## On the choice of pressure for a given lattice parameter c of Li4MgZnSiGeO8 (Pm)

Calculations with PBEsol, performed in the unnamed code, are used to determine the pressure at which the lattice parameter c of Li4MgZnSiGeO8 (Pm) equals 5.418 Å to within 0.007 Å. Calculations are available only at the following settings: 0, 1.5, 3, 4.5 and 6 GPa.

The search begins at 0 GPa, where the result is 5.441 Å. The result up to this point is too high. Given that pressure usually shortens the lattice parameters, the setting 3 GPa is examined next. It gives 5.370 Å. A straight line through the last two results reaches the target at about 1.0 GPa. The nearest available setting, 1.5 GPa, gives 5.404 Å. Although 5.418 Å lies between the results for 0 GPa and 1.5 GPa, which are adjacent among the available settings, neither result falls within the tolerance. Of the two, 1.5 GPa comes closest, with 5.404 Å. Interpolating linearly gives an estimate of about 0.9 GPa.